Worked exercise: using rigid-ion Morse in LAMMPS, determine the strain along [010] under uniaxial stress for which the uniaxial stress of Al2O3 (C2/m) equals 2.27 GPa to within 0.50 GPa. Runs are available at -1.6, -0.8, +0.8 and +1.6 % only, so the answer must be sought among these settings.

We begin at +1.6 % and obtain 4.65 GPa. Our value is too high at this stage. Since more stretching needs more tensile stress, the next setting to try is +0.8 %, and it gives 2.38 GPa. This is within the tolerance, so the search stops here.